Crystals of three elements: screening for a given shear modulus

Among 12 crystals of three elements, I wanted one with a shear modulus of 60 GPa, to within 3 GPa. The shear modulus was calculated with SevenNet-0 in SevenNet 0.13.0 for one candidate at a time. From earlier calculations I have the mean nearest-neighbour distance for every candidate:

| candidate | mean nearest-neighbour distance (Å) |
|---|---|
| Fe2Co3Ni3 (P4mm) | 2.48 |
| Mg4ZnO5 (R-3m) | 2.13 |
| Ba3SiO (Pm-3m) | 2.96 |
| Mg3TeS2 (P3m1) | 2.52 |
| AlInO3 (R3m) | 1.96 |
| Nb3MoN4 (P-6m2) | 2.20 |
| CuRh2Mo2 (I4mm) | 2.70 |
| TiNb3O8 (Cmmm) | 2.02 |
| Nb2SiC (R-3m) | 2.34 |
| Sr2SbF (P4/mmm) | 2.81 |
| Fe2Ni9Pt (P-3m1) | 2.48 |
| TiSiO4 (Pmn2_1) | 1.84 |

For crystals of three elements, earlier results point to a pattern: a larger mean nearest-neighbour distance usually comes with a lower shear modulus. That is what I went by here.

I started with Mg4ZnO5, which gives 81 GPa. Above the target, so I went to a larger mean nearest-neighbour distance. Fe2Co3Ni3 (2.48 Å) gives 44 GPa. Linear estimate: mean nearest-neighbour distance of about 2.33 Å. Nearest candidate left: Nb2SiC (2.34 Å), result 62 GPa. This crystal is the match, and the search is finished after three runs.